## Finding the biaxial strain in the (100) plane at which ZnGeN2 (Pna2_1) reaches a wanted band gap

We look for the biaxial strain in the (100) plane at which ZnGeN2 (Pna2_1) has a band gap of 1.66 eV (to within 0.01 eV), using PBE in CP2K 2026.2. Runs can be performed at -1.5, -1, -0.5 and 0 %, but not at any intermediate setting.

A first run at -1 % gives 1.78 eV.

That is above the target. A second run, at -1.5 %, gives 1.81 eV and shows the direction.

Since the value moved away from the target, we turn to 0 %, which yields 1.66 eV.

This matches the target of 1.66 eV within the tolerance, so the search ends.